The question is at which share of Ga replaced by Al the density of Ga4BiSb3 (Pmm2) reaches 5.4 g/cm³, within 0.1 g/cm³. I answered it with PBEsol calculations in VASP 6.6.1. The choice is limited to 0, 25, 50, 75 and 100 %, so any answer has to be one of those.

Starting at 25 %, the run gives 5.7 g/cm³. Too high, but a single run doesn't show the trend. A second run at 75 % gives 5.1 g/cm³. Drawing a straight line through the last two points puts the target near 50 %. The closest setting I can use is 50 %, and it gives 5.4 g/cm³. That is within the tolerance, so the search stops here.